Dependence of the lattice parameter a of MgCu2SiO4 (P-3m1) on pressure

For MgCu2SiO4 (P-3m1), the pressure is sought at which the lattice parameter a equals 2.9058 Å within 0.0050 Å. All runs use PBE in CP2K. Calculations are available only at the following settings: 0, 3, 6 and 9 GPa.

The first run, at 0 GPa, gives 2.9828 Å. At this point the value is too high. From physics, pressure usually shortens the lattice parameters, so 3 GPa comes next, with a result of 2.9500 Å. A straight line through the last two runs reaches the target at about 7.0 GPa. The nearest available setting is 6 GPa, which gives 2.9206 Å. A further step in the same direction, to 9 GPa, returns 2.8936 Å. The search ends without a match. The target of 2.9058 Å falls between the results for 6 GPa and 9 GPa, two neighbouring settings, and neither is within the tolerance. 9 GPa is closer, with 2.8936 Å, and a straight line between the results meets the target at about 7.6 GPa.